Target formation energy: candidates among crystals of space group C2/m

Among 11 crystals of space group C2/m, we look for a formation energy of -1.63 eV/atom within 0.07 eV/atom, calculating one candidate after another with revPBE in SIESTA.

The mean atomic masses of the candidates, known in advance, are:

```
candidate	mean atomic mass (u)
Mg3ZnCd2O6	38.26
Ta4Co7Ag	103.68
ZnSiO3	28.29
Co2NiRuSi8	41.86
Ti2NiS4	40.38
Ta4Co7Cu	99.99
Zr5C2N3	52.22
Co2NiS4	43.54
ZnCd5O6	60.29
Ti5C2N3	30.54
Zn5Te4Se	91.63
```

In earlier results for crystals of space group C2/m, the mean atomic mass and the formation energy mostly rose together, with a higher mean atomic mass matching a higher formation energy. This informs which candidate comes next.

The first result, for ZnCd5O6, is -1.00 eV/atom.

Too high. The next choice is Ti2NiS4, whose mean atomic mass of 40.38 u is lower, and its result is -1.12 eV/atom.

This is too high, so the next candidate has a lower mean atomic mass: Ti5C2N3, with 30.54 u. It gives -1.50 eV/atom.

Since the value is above the target, we turn to ZnSiO3, with a lower mean atomic mass of 28.29 u. It returns -1.90 eV/atom.

The search ends without a match. From the results so far and the rule that guided the search, the wanted crystal should have a mean atomic mass between 28.29 u and 30.54 u, but none of the untried candidates lies in that range. The closest result was that of Ti5C2N3, at -1.50 eV/atom.